## The minimum direct gap of crystals that contain molybdenum and how to select by it

In this exercise we search among 12 crystals that contain molybdenum for one whose minimum direct gap is 1.199 eV within 0.020 eV. Each candidate is calculated in turn with PBE in CP2K. We start from structures that had already been relaxed with PBE+D3(BJ). We begin with the mean atomic mass, already known for each candidate and collected in the table.

| candidate | structure | mean atomic mass (u) |
|---|---|---|
| Mo4SeS7 | Cm | 57.3 |
| W3MoSe2S6 | P3m1 | 83.1 |
| CrMoO6 | Pm | 30.5 |
| WMoSeS3 | Cm | 75.8 |
| Mo2Se3S | P3m1 | 76.8 |
| W3MoS8 | P-6m2 | 75.3 |
| W3MoSe8 | Imm2 | 106.6 |
| W2MoS6 | Cm | 72.9 |
| WMoS4 | P-3m1 | 68.0 |
| WMo3S8 | Imm2 | 60.7 |
| WMoS4 | R3m | 68.0 |
| W2Mo2Se5S3 | Pm | 87.6 |

Earlier results for crystals that contain molybdenum show that mean atomic mass and minimum direct gap mostly move in opposite directions, so that a higher mean atomic mass tends to go with a smaller value of minimum direct gap. We use this to guide the choice among the candidates.

First we calculate WMoSeS3 and obtain a minimum direct gap of 1.548 eV.

The value lies above the target, so the next candidate should have a higher mean atomic mass. We take W3MoSe8, with 106.6 u, and obtain 1.188 eV.

This is the crystal we were looking for, and it took two runs to find it.